I looked for a crystal among 10 films that contain oxygen whose ionisation energy is 8.14 eV to within 0.10 eV, computing one at a time with PBEsol+D3(BJ) in GPAW. All structures had been relaxed with PBEsol before these runs. Earlier calculations give the band gap of each candidate:

| candidate | crystal structure | film | band gap (eV) |
|---|---|---|---|
| SnO2(100) | P4_2/mnm | 11.9 Å | 1.47 |
| Bi2TeO2(101) | I4/mmm | 3.8 Å | 0.95 |
| Be3Te2O(110) | – | 12 Å, O at the surface | 0.68 |
| GaInO3(10-10) | P6_3/mmc | 8.6 Å | 1.11 |
| LiAlO2(001) | P4_12_12 | 9.4 Å | 3.83 |
| LiGaO2(001) | P4_12_12 | 9.6 Å | 2.70 |
| GaCuSO(11-20) | P3m1 | 3.5 Å | 1.52 |
| SiO2(0001) | P3_221 | 9.1 Å | 3.85 |
| Cd2As2SeO6(110) | – | 11 Å, Se at the surface | 1.59 |
| GeO2(100) | P4_12_12 | 7.5 Å | 2.69 |

Earlier results for films that contain oxygen show that a larger band gap mostly goes with a higher ionisation energy, which guides the choice here. Starting with Cd2As2SeO6(110): 6.22 eV. As the value fell short of the target, LiGaO2(001), whose band gap is larger at 2.70 eV, was calculated next and gave 6.39 eV. Fell short. Next, SiO2(0001), whose band gap is larger at 3.85 eV, gives 8.14 eV. It matches 8.14 eV, which ends the search after three runs.